Which of 12 crystals that contain bismuth comes to a band gap of 0.8 eV, within 0.1 eV, is found by calculating the candidates one after another with r2SCAN+D3(BJ) in the unnamed plane-wave code. The atomic positions and cell shapes come from an earlier relaxation with PBE+D3(BJ), a different method from the one used for the values themselves. The following table shows the mean atomic mass of each candidate, a property available before the search begins.

| candidate | mean atomic mass (u) |
|---|---|
| InBi2SbTe6 (Cm) | 142.0 |
| In2BiSb (P4mm) | 140.1 |
| BiSb3Se5S (Cm) | 100.1 |
| GaBiTe4 (P2/m) | 131.5 |
| BiSb3Te2Se3S (Cm) | 109.8 |
| BiF5 (I4/m) | 50.7 |
| Bi3SbTe5Se (Cm) | 146.6 |
| ScBi3Te2Se (R3m) | 143.7 |
| BiSb3Te3Se2S (Cm) | 114.7 |
| BiSb3Te3Se3 (Pm) | 119.4 |
| BiSb3Te5S (Cm) | 124.4 |
| BiAsF10 (P4/m) | 39.5 |

Previous results for crystals that contain bismuth point to a pattern. Those with a higher mean atomic mass tend to have a smaller band gap, and this pattern steers the search.

The first candidate is In2BiSb, whose band gap comes out at 0.0 eV.

To bring the value up toward the target, we take BiSb3Te3Se2S, with a lower mean atomic mass of 114.7 u. Its result is 0.2 eV.

The result is below the target. Turning to a crystal with a lower mean atomic mass, we pick BiSb3Se5S (100.1 u) and get 0.6 eV.

This is too low, so the next candidate should have a lower mean atomic mass: BiF5, with 50.7 u. It gives 2.6 eV.

After four runs, the search comes up empty. The results point to a mean atomic mass somewhere between 50.7 u and 100.1 u for the wanted crystal, but no remaining candidate has one there. The nearest was BiSb3Se5S, at 0.6 eV.